## The minimum direct gap of crystals of two elements and the search for a wanted value

The aim of this search is to find which of 9 crystals of two elements has a minimum direct gap of 3.50 eV, within 0.10 eV. The minimum direct gap is calculated with HSE06+D3(BJ) in VASP for one candidate at a time. Before these calculations, the structures were relaxed with a different method, r2SCAN+D3(BJ).

Each candidate's mean atomic mass is known from the outset and is listed below.

```
candidate,mean atomic mass (u)
SO2 (Aea2),21.35
SnSe2 (R-3m),92.22
GeS2 (Ibam),45.58
InTe (P-6m2),121.21
MoS2 (P6_3/mmc),53.36
BeSe (NiAs type),43.99
InSe (P6_3mc),96.90
InSe (R3m),96.90
WS2 (P6_3/mmc),82.65
```

For crystals of two elements, it is known from earlier results that the mean atomic mass and the minimum direct gap mostly move in opposite directions: those with a higher mean atomic mass tend to have a smaller minimum direct gap. This served as a guide in choosing. The first calculation is made for GeS2 and gives 3.21 eV. This is too low, so a crystal with a lower mean atomic mass is tried next: BeSe, whose mean atomic mass is 43.99 u. It gives 3.33 eV. The value falls short of the target, and the search therefore moves to a lower mean atomic mass. For SO2, with a mean atomic mass of 21.35 u, the result is 4.93 eV. The search therefore ends here. Following the guiding rule and the values computed so far, a mean atomic mass between 21.35 u and 43.99 u would be expected for the crystal sought, although no untried candidate falls between these two values. The nearest result, against a target of 3.50 eV, was 3.33 eV for BeSe.